### Matching a required density of GeSnTe2 (Cm) through the biaxial strain in the (001) plane

I wanted to know at which biaxial strain in the (001) plane the density of GeSnTe2 (Cm) would come to 6.48 g/cm³, within 0.01 g/cm³. This was worked out with PBEsol calculations in GPAW 26.7.0. For this question, the available settings were 0, +0.75, +1.5 and +2.25 %, and each run used one of these values.

The search began at 0 %, with a result of 6.54 g/cm³. At this point the value was too high. From physics, stretching a crystal usually lowers its density. Following this, +0.75 % was run next and gave 6.48 g/cm³. The run at +0.75 % gave 6.48 g/cm³, which met the target of 6.48 g/cm³. In total, two runs were needed.